Which of 8 crystals of space group P3m1 comes to a Fermi velocity of 6.42 ×10⁵ m/s, within 0.10 ×10⁵ m/s? Calculations with TPSS in VASP, made one candidate at a time, answer this. The crystal structures were relaxed beforehand with a different method, PBE. For all candidates the mean atomic mass is known beforehand, as shown here.

```json
[
  {"candidate": "TaNbN2", "mean atomic mass (u)": 75.5},
  {"candidate": "TiNbN2", "mean atomic mass (u)": 42.2},
  {"candidate": "Hg2PBr", "mean atomic mass (u)": 128.0},
  {"candidate": "Hg2AsBr", "mean atomic mass (u)": 139.0},
  {"candidate": "Si3C", "mean atomic mass (u)": 24.1},
  {"candidate": "InAuSn", "mean atomic mass (u)": 143.5},
  {"candidate": "TaRuN2", "mean atomic mass (u)": 77.5},
  {"candidate": "GaAuSe2", "mean atomic mass (u)": 106.2}
]
```

Earlier results for crystals of space group P3m1 show that those with a higher mean atomic mass mostly have a higher Fermi velocity, and I used this to guide the choice. A first calculation for TaNbN2 gave 3.37 ×10⁵ m/s. The value was too low. Hg2PBr has a higher mean atomic mass (128.0 u) and gave 6.17 ×10⁵ m/s. I estimated the required mean atomic mass at about 132.7 u with a straight line through the last two points. Hg2AsBr, at 139.0 u, was the closest match left and gave 6.40 ×10⁵ m/s. With this result inside the tolerance, this crystal is the one sought, found after three runs.